**The maximum gap near the Fermi level of point defects in crystals that contain gallium: a search for a target value**

We have 8 point defects in crystals that contain gallium. We want one with a maximum gap near the Fermi level of 2.278 eV, give or take 0.070 eV. Each candidate is calculated in turn, using PBE in Quantum ESPRESSO 7.5. Before we start, here is the distance to the site's neighbours of each candidate, taken from earlier calculations.

| candidate | crystal structure | defect | mean distance to neighbours (Å) |
|---|---|---|---|
| Al4GaInN6 | P3m1 | Mg-doped, cell of 48 atoms | 2.06 |
| Ga2O3 | R-3c | In-doped, cell of 40 atoms | 2.16 |
| AlGa2InO6 | R3 | Si-doped, cell of 40 atoms | 1.84 |
| GaP | zinc blende | As-doped, cell of 32 atoms | 2.46 |
| GaInP2 | P-4m2 | Pb-doped, cell of 32 atoms | 2.69 |
| AlGa2N3 | Cm | 16.7% C | 2.01 |
| Ga2AsP | P-4m2 | 25% Si, +1% biaxial strain in the (001) plane | 2.41 |
| GaIn3Se2S2 | Pm | Cd-doped, cell of 32 atoms | 2.71 |

Among point defects in crystals that contain gallium, a larger distance to the site's neighbours mostly goes with a smaller maximum gap near the Fermi level. This guides our choice. We start with Mg-doped Al4GaInN6. The result is 1.641 eV. To bring the value up, the next candidate has a smaller distance to the site's neighbours: Si-doped AlGa2InO6 (1.84 Å). The result is 2.265 eV. That is our crystal. In total we made two runs.